# Hf2CoNi3Si4 (Cm): finding the share of Ni replaced by Pt that gives a chosen volume per atom

We seek the share of Ni replaced by Pt at which the volume per atom of Hf2CoNi3Si4 (Cm) comes to 14.13 Å³, within 0.09 Å³. Each run is a calculation with PET-OMat-S in UPET 0.3.1. The available runs are limited to 0, 33.3, 66.7 and 100 %.

Starting at 0 %, we obtain 13.49 Å³.

The opening run sat at one end of the range of settings. Its value is too low. This leaves only the settings on one side. The search continues with 33.3 %, which yields 14.11 Å³.

This value is close enough to the target of 14.13 Å³. No further run is needed.